This section identifies which of 14 crystals of space group P3m1 has a density of 2.94 g/cm³, within 0.10 g/cm³. The density is calculated for one candidate at a time with Tersoff in LAMMPS.

The following table gives the known mean atomic mass of every candidate.

| candidate | mean atomic mass (u) |
|---|---|
| Si5Ge | 35.5 |
| Si7C | 26.1 |
| SiGe7 | 67.1 |
| Si2C | 22.7 |
| Si7C5 | 21.4 |
| SiGe3 | 61.5 |
| SiGe | 50.4 |
| Si5Ge3 | 44.8 |
| SiGe2 | 57.8 |
| SiGe15 | 69.8 |
| SiGe5 | 65.2 |
| Si2Ge | 42.9 |
| Si15Ge | 30.9 |
| Si3Ge5 | 55.9 |

For crystals of space group P3m1, previous results show a higher density in most cases where the mean atomic mass is higher. This relation directs the search. The first candidate is SiGe2, with a density of 4.42 g/cm³. As the result exceeds the target, the next candidate has a lower mean atomic mass. This is Si15Ge, at 30.9 u, which gives 2.54 g/cm³. By a linear estimate, the target corresponds to a mean atomic mass of about 36.6 u. Si5Ge, whose mean atomic mass of 35.5 u is nearest among the remaining candidates, yields 2.89 g/cm³. This crystal is therefore the one sought, and the search ends.